Runs with PBE in GPAW are used to find the pressure that brings the maximum zone-centre phonon frequency without LO shift of CaPd2 (cubic Laves) to 259 cm⁻¹, within 2 cm⁻¹. The choice is limited to 0, 1.5, 3, 4.5 and 6 GPa, since runs are possible only there.

At 0 GPa, the first run gives 241 cm⁻¹. Too low at the end of the range: the first run leaves only one side to search. Running 1.5 GPa next gives 250 cm⁻¹. The last two runs, joined by a straight line, point to about 3.0 GPa. At 3 GPa, the nearest available setting, the value is 259 cm⁻¹. The search therefore ends, since the result is within the tolerance.